## Finding a target band gap in crystals of space group R-3c

The task is to find, among 11 crystals of space group R-3c, a crystal with a band gap of 1.61 eV, give or take 0.20 eV. We compute the candidates one by one with PBE in CP2K.

We already have the volume per atom of every candidate from earlier calculations. The table shows them.

```
candidate,volume per atom (Å³)
YAlS3,19.66
Rh2O3,10.96
Sc2O3,11.88
Sn3O,23.57
YAlSe3,23.23
Ag3BO3,14.58
LuAlO3,10.16
HfZnO3,11.91
AlBO3,8.19
YAlO3,10.35
Cs6Br4O,46.87
```

For crystals of space group R-3c, those with a larger volume per atom mostly have a smaller band gap. We use this to choose the next candidate.

For Sc2O3, the first candidate, the band gap is 4.13 eV. This is too high, so we pick a crystal with a larger volume per atom: Sn3O, at 23.57 Å³. It gives 0.00 eV. Fitting a straight line to the last two results points to about 19.01 Å³ in volume per atom. Among those left, YAlS3 is nearest with 19.66 Å³. Its result is 1.42 eV. This is the crystal we wanted. We stop here.